Selection from crystals of space group P4/mmm that contain molybdenum by mean nearest-neighbour distance

Using MACE-MPA-0 in MACE 0.3.16, we calculate the mean nearest-neighbour distance of 10 crystals of space group P4/mmm that contain molybdenum in sequence until one reaches 2.536 Å within 0.010 Å.

Known values of mean atomic mass for the candidates are as follows.

\begin{tabular}{lr}
\hline
candidate & mean atomic mass (u) \\
\hline
MnFeMo2 & 75.67 \\
CeMo2Si2C & 66.70 \\
TiRu2Mo & 86.49 \\
FeMo & 75.90 \\
WMo5 & 110.60 \\
TaMo5 & 110.12 \\
V5Mo3 & 67.82 \\
CoRu2Mo & 89.26 \\
Nb5Mo3 & 94.05 \\
Ta5Mo3 & 149.07 \\
\hline
\end{tabular}

Prior data on crystals of space group P4/mmm that contain molybdenum link a higher mean atomic mass with a larger mean nearest-neighbour distance in most cases. This relation directs the search.

Starting with WMo5, we obtain a mean nearest-neighbour distance of 2.733 Å. The result exceeds the target. We turn to FeMo, whose mean atomic mass is lower at 75.90 u, and obtain 2.533 Å. No further candidates need to be examined, since this crystal meets the tolerance.